Which of the films with (010) faces has the ionisation energy I want?

Which of 10 films with (010) faces has an ionisation energy of 5.9 eV, within 0.1 eV? I calculated the ionisation energy with PBEsol+D3(BJ) in SIESTA 5.4.2, one candidate at a time. The geometries were relaxed beforehand, using PBEsol.

Before choosing, it helps to look at the band gap of the candidates, which earlier calculations have already supplied. The table below gathers them.

| candidate | crystal structure | film | band gap (eV) |
|---|---|---|---|
| In2Ag3BiO6(010) | C2/m | 15.3 Å | 1.565 |
| Cd2SeS(010) | Pmc2_1 | 14.6 Å | 1.218 |
| Ga4InSb4P(010) | Cm | 8.6 Å | 0.755 |
| GaIn3N4(010) | Cm | 8.6 Å | 0.609 |
| Al2B2SbAs3(010) | Cm | 3.7 Å | 1.349 |
| Mg3ZnO4(010) | C2/m | 4.5 Å | 0.685 |
| SiGeO4(010) | Cmmm | 15.3 Å | 2.222 |
| Na3AlGeSe(010) | Ima2 | 6.9 Å | 0.724 |
| Si2N2O(010) | Cmc2_1 | 8.3 Å | 3.010 |
| ZnCd3Se4(010) | Cm | 6.3 Å | 2.071 |

In earlier results for films with (010) faces, a larger band gap is mostly paired with a higher ionisation energy. I used that pattern to decide which candidate to try.

First up is In2Ag3BiO6(010), with an ionisation energy of 5.0 eV.

The value is too low, so the next candidate has a larger band gap: ZnCd3Se4(010), at 2.071 eV, giving 5.8 eV.

That value is what I was looking for, so the search ends with this crystal.